**Finding the biaxial strain in the (0001) plane that gives Zr2CN (R-3m) a chosen volume per atom**

For Zr2CN (R-3m), we look for the biaxial strain in the (0001) plane at which the volume per atom equals 12.554 Å³ within 0.020 Å³. Each run uses PET-MAD-S 1.6 in UPET 0.3.1. The calculations cover only the settings -1, -0.5, 0, +0.5 and +1 %.

A first calculation at 0 % returns 12.593 Å³.

The value so far is too high. Since stretching a crystal usually gives it more volume, the next run moves to −0.5 %, which gives 12.505 Å³.

No available setting meets the target of 12.554 Å³. It lies between the results for the neighbouring settings −0.5 % and 0 %, but both miss the tolerance. The search reports 0 % as the closest, with 12.593 Å³, and a linear interpolation places the target at about −0.22 %.